# Finding the strain along [100] under uniaxial stress at which MgTiCo6C2 (P4/mmm) reaches a target uniaxial stress

At what strain along [100] under uniaxial stress does MgTiCo6C2 (P4/mmm) reach a uniaxial stress of 3.54 GPa, within 0.70 GPa? Calculations with r2SCAN in the unnamed code can answer that, as follows. Only the following settings can be run: -2, -1, +1 and +2 %.

The first calculation is at -2 % and yields -7.81 GPa.

Here it helps to recall that more stretching needs more tensile stress. The value is currently too low, so the next run uses +1 % and gives 3.56 GPa.

This result is close enough to 3.54 GPa, and the search ends after two runs.